This entry seeks the strain along [100] under uniaxial stress at which TiSi2O6 (C222) has a volume per atom of 15.64 Å³. A deviation of 0.01 Å³ is accepted. The runs use PBEsol in Quantum ESPRESSO. Only the settings -2, -1, 0, +1 and +2 % are available for runs.

The search starts at −1 %. The value there is 15.66 Å³. The value so far is too high. It is known that stretching a crystal usually gives it more volume. The next setting is chosen on the side this points to. That setting is −2 %. It gives 15.61 Å³. The settings −2 % and −1 % are neighbours among those available. The target of 15.64 Å³ lies between their results. Neither result is within the tolerance. The closer of the two is −1 %, with 15.66 Å³. A straight line between the two results reaches the target at about −1.4 %.